Runs with PET-MAD-S 1.6+D3(BJ) in UPET are used to locate the biaxial strain in the (001) plane at which the volume per atom of KSbS2 (C2/c) equals 29.1 Å³, within 0.1 Å³. Runs can be set up at -2, -1, 0, +1 and +2 %. Intermediate settings are not possible.

Starting at 0 %, the result is 28.6 Å³. Current value: too low. Since stretching a crystal usually gives it more volume, the next setting is +2 %. Result: 29.5 Å³. The last two runs, joined by a straight line, put the target near +1.1 %. At +1 %, the nearest setting, the result is 29.1 Å³. The target was 29.1 Å³, and this result is within tolerance. Done.